This search looks for the share of P replaced by N that brings the mean nearest-neighbour distance of In4AsP3 (P-43m) to 2.30 Å, within 0.02 Å, using PBEsol in VASP 6.6.1. We can run at 0, 33.3, 66.7 and 100 %, nothing in between.

A first calculation at 100 % yields 2.25 Å. The first run used an extreme setting and gave a value that is too low, so only settings on one side remain. Next is 66.7 %, which gives 2.31 Å. The search ends with this run, as the result lies within the tolerance. An interpolation between runs puts exactly 2.30 Å at about 72.3 %.